The question was at which pressure the band gap of Mo4Te4Se3S (Cm) reaches 0.39 eV, within 0.02 eV. I answered it with rev-vdW-DF2 calculations in VASP. The setup allows runs at 0, 2, 4 and 6 GPa, but not at any other setting.

I started at 4 GPa, which gave 0.28 eV. Too low, but with only one run I couldn't tell which way to move. A second run at 0 GPa gave 0.52 eV. Going by a straight line through the last two points, about 2.2 GPa should hit the target. The nearest setting, 2 GPa, gave 0.38 eV. With that, the target of 0.39 eV is met within the tolerance, and the search is done.